Search among 11 crystals that contain zinc for a longitudinal speed of sound of 4.55 km/s, tolerance 0.06 km/s. Each candidate run separately with Stillinger-Weber in LAMMPS.

Mean nearest-neighbour distance of the candidates, from earlier calculations:

| candidate | mean nearest-neighbour distance (Å) |
|---|---|
| Zn5CdTeS5 (P3m1) | 2.39 |
| ZnCd2Te3 (P3m1) | 2.72 |
| Zn6Te5Se (C2) | 2.57 |
| Zn3HgSe4 (Cm) | 2.47 |
| Zn7SeS6 (Imm2) | 2.35 |
| Zn3Cd5Te2Se2S4 (Cm) | 2.48 |
| ZnHg2TeS2 (Imm2) | 2.47 |
| Zn2CdHg2S5 (Imm2) | 2.42 |
| Zn8Te5Se2S (Pm) | 2.50 |
| Zn3CdSeS3 (Cm) | 2.39 |
| Zn6Cd2SeS7 (P3m1) | 2.37 |

For crystals that contain zinc, a larger mean nearest-neighbour distance mostly goes with a lower longitudinal speed of sound. That is from earlier results. We use it to pick the next candidate.

Run 1 is Zn6Te5Se. Its longitudinal speed of sound comes out at 4.03 km/s.

Under target, so smaller mean nearest-neighbour distance next. Candidate Zn3Cd5Te2Se2S4, mean nearest-neighbour distance 2.48 Å. Result: 4.54 km/s.

This crystal is the one we wanted. Search done after two runs.